Target for this search: a density of 10.961 g/cm³, within 0.300 g/cm³, among 14 crystals of space group P-3m1 that contain nitrogen. Candidates are calculated in turn with PBEsol in VASP 6.6.1. Known values of mean atomic mass for the candidates are collected below.

| candidate | mean atomic mass (u) |
|---|---|
| Y2CN2O2 | 36 |
| Ti2NCl | 36 |
| Hf3TiNb2N6 | 71 |
| Sc2InN3 | 41 |
| Ti2InN3 | 42 |
| CrMo2SiN4 | 41 |
| GaInN2 | 53 |
| TiNb2MoN4 | 48 |
| V2N3 | 29 |
| SrMg2N2 | 33 |
| NbCrRu4N6 | 53 |
| Hf2MoN3 | 82 |
| Sc3GaN4 | 33 |
| YGaN2 | 47 |

Among crystals of space group P-3m1 that contain nitrogen, a higher mean atomic mass has mostly gone with a higher density in earlier results, and the choice here follows this.

For the first candidate, Ti2InN3, the density comes out at 6.716 g/cm³. The value lies below the target. A candidate with a higher mean atomic mass is needed. GaInN2, at 53 u, gives 6.760 g/cm³. Too low. Next is Hf2MoN3, whose mean atomic mass of 82 u is higher, with a result of 12.635 g/cm³. Next, Hf3TiNb2N6 is chosen, since its mean atomic mass of 71 u lies nearest to the 74 u given by a straight line through the last two results. It gives 10.992 g/cm³. That matches 10.961 g/cm³ closely enough, so the search stops after four runs.